Objective: find the biaxial strain in the (001) plane at which the effective hole mass of ZrHfTi2O8 (P-1) reaches 2.880 mₑ, within 0.100 mₑ. Method: PBE calculations in VASP. The accessible settings are limited to -2, -1, 0, +1 and +2 %.

A first calculation at -1 % returns 2.559 mₑ. With the value too low and no direction yet known, the next setting is +1 %. Result: 3.394 mₑ.

From a straight line through the two latest results, the target falls at roughly -0.2 %. The closest available setting is 0 %. It yields 2.846 mₑ. This is within tolerance of the target, and the search ends.